Question: at which thickness of a film with (110) faces does the electron affinity of CsSrCl3 (Cmcm) reach 1.91 eV, within 0.01 eV? Calculations with PBEsol in GPAW 26.7.0 answer it. Runs are possible only at 4.1, 8.3, 12.4 and 16.5 Å.

At 4.1 Å, the first result is 2.20 eV. The first run sits at an end of the available range, and its value is too high. This leaves settings on one side only. The next run uses 12.4 Å and gives 1.97 eV. The change points the right way but falls short. We continue to 16.5 Å and get 1.91 eV. This meets the target of 1.91 eV within the tolerance, and the search stops.